We want the share of In replaced by Ga at which the Poisson's ratio of AlIn4As3P2 (Cm) reaches 0.293, within 0.002. PET-OMAD-S calculations in UPET answer this. We restrict the search to the settings we can compute, which are 0, 25, 50, 75 and 100 %.

We start at 0 %. The result is 0.298. The first run used a setting at one end of the range and gave a value that is too high. Only settings on one side remain. The next run therefore uses 50 %, which gives 0.286. The last two runs give a linear estimate of about 21 %. We choose 25 %, the closest setting, and find 0.289. The target of 0.293 sits between the results of 0 % and 25 %, two adjacent settings. Neither is close enough. So the search stops here. The nearer one is 25 %, which gives 0.289. A straight line between them meets the target at about 14 %.